Which of 14 point defects in crystals that contain silicon reaches a maximum gap near the Fermi level of 1.71 eV, within 0.10 eV? Candidates are calculated one after another with PBE in GPAW 26.7.0.

The table lists the distance to the site's neighbours of every candidate, taken from earlier calculations.

| candidate | crystal structure | defect | mean distance to neighbours (Å) |
|---|---|---|---|
| Si5Ge3C2 | C2 | Sn-doped, cell of 30 atoms | 2.226 |
| Si7Ge5 | Cm | Al-doped, cell of 24 atoms | 2.446 |
| VCoSi | half-Heusler | Ga-doped, cell of 24 atoms | 2.409 |
| Si3GeO8 | C2/m | Ag-doped, cell of 36 atoms | 2.018 |
| BaAlSiH | P3m1 | Sn-doped, +0.5% biaxial strain in the (0001) plane, cell of 36 atoms | 1.932 |
| Si3SnC4 | P3m1 | P-doped, cell of 32 atoms | 2.293 |
| Si | diamond | Sb-doped, cell of 32 atoms | 2.586 |
| Si2Ge | Pm | 6.25% Ga | 2.441 |
| Si2Ge3SnN8 | Pm | V-doped, cell of 28 atoms | 1.874 |
| Si5GeN8 | Pm | Bi-doped, cell of 42 atoms | 2.132 |
| SiGeO4 | I-4 | B-doped, cell of 30 atoms | 1.468 |
| Si2GeN4 | R3m | O-doped, cell of 28 atoms | 1.971 |
| Si2PbN4 | I-42d | Sb-doped, cell of 28 atoms | 1.998 |
| SiO2 | C2 | F-doped, cell of 24 atoms | 1.841 |

Among point defects in crystals that contain silicon, a larger distance to the site's neighbours has mostly gone with a smaller maximum gap near the Fermi level in earlier results. The search uses this to choose candidates.

The search starts with Ag-doped Si3GeO8: maximum gap near the Fermi level is 2.47 eV.

The result is above target. Next is Bi-doped Si5GeN8, with a larger distance to the site's neighbours of 2.132 Å, giving 1.73 eV.

With this result inside the tolerance, this crystal is the answer. The search ends.